The question addressed here is which pressure yields a change in volume per atom of -6.600 % for ScRu (CsCl type), within 0.300 %. It is answered by PBEsol calculations in VASP. Only the settings 4, 8, 12 and 16 GPa could be sampled in the runs.

The first calculation, at 8 GPa, gives -4.526 %. With the value too high and the direction of change not yet known, a second setting, 12 GPa, is tried. This gives -6.451 %. This is within the tolerance of the target, -6.600 %, and the search was ended after two runs.